This search concerns 10 crystals that contain silicon, of which one with a minimum direct gap within 0.2 eV of 1.7 eV is to be found. Each candidate is evaluated separately in the unnamed code with HSE06. Prior to these calculations, the structures had been relaxed using LDA.

Known values of the mean atomic mass for all candidates are given in the following table.

| candidate | structure | mean atomic mass (u) |
|---|---|---|
| ZrSiGe2O8 | C2/m | 32.71 |
| Ti3SiC4 | P-43m | 27.47 |
| Si3Ge | P2/m | 39.22 |
| SiGeO4 | P-6m2 | 27.45 |
| YNbSiGeO8 | I-4m2 | 34.21 |
| SiGe | zinc blende | 50.36 |
| SiCO4 | P-6m2 | 17.35 |
| MgIn2SiO6 | I4/m | 37.80 |
| YNbSiGeS8 | I-4m2 | 44.92 |
| ZrSiC2 | P6_3mc | 35.83 |

Earlier results for crystals that contain silicon show that those with a higher mean atomic mass mostly have a smaller minimum direct gap. This is used to guide the choice of candidates.

The search begins with ZrSiGe2O8, giving 4.4 eV.

To bring the value down, the search moved to a higher mean atomic mass: YNbSiGeS8, with 44.92 u, gave 1.7 eV.

With this result inside the tolerance, the search among the crystals was concluded after two runs.